## Selection among crystals that contain carbon by minimum direct gap

To find a crystal with a minimum direct gap of 8.3 eV (tolerance 0.3 eV) among 14 crystals that contain carbon, we calculated candidates individually with HSE06@PBE in GPAW 26.7.0. Structural relaxation had been carried out beforehand with PBEsol. Known values of the mean atomic mass for all candidates are given in the following table.

| candidate | structure | mean atomic mass (u) |
|---|---|---|
| GeC | Pnnm | 42.3 |
| HfHgCO | P3m1 | 101.8 |
| CO2 | Pccn | 14.7 |
| Si2CN4 | P2_1/m | 17.7 |
| MgC2 | I4/mmm | 16.1 |
| SiC2N4 | I-42d | 15.4 |
| K2PtC2 | P-3m1 | 59.5 |
| K2SiSnCO7 | P2_1/m | 29.1 |
| LiAlC | P6_3/mmc | 15.3 |
| Si2CO6 | C2 | 18.2 |
| AlInTeC | R3m | 70.4 |
| KCSN | Pbcm | 24.3 |
| ZrHfC2O8 | I-4m2 | 35.1 |
| Mg3TeC | Pm-3m | 42.5 |

In earlier results for crystals that contain carbon, those with a higher mean atomic mass were mostly found to have a smaller minimum direct gap, and the candidates were selected accordingly.

With Mg3TeC as the first candidate, the minimum direct gap is 1.5 eV.

Next, CO2 was chosen for its lower mean atomic mass of 14.7 u, since the previous value was too low. It yields 8.2 eV.

Accordingly, this is the crystal being sought, found after two runs.